The aim is to establish, by PET-OMAD-S calculations in UPET, the share of In replaced by Al at which the volume per atom of In6AsP5 (R3) equals 24.713 Å³ to within 0.300 Å³. The settings that can be calculated are 0, 16.7, 50, 83.3 and 100 %. Values in between cannot be run.

A first calculation at 83.3 % yields 21.587 Å³. Too low, and the direction is not yet known, so a second point was taken at 16.7 %, giving 24.917 Å³. That lies within tolerance, and no further runs are needed. Interpolated between runs, the setting for exactly 24.713 Å³ is approximately 20.8 %.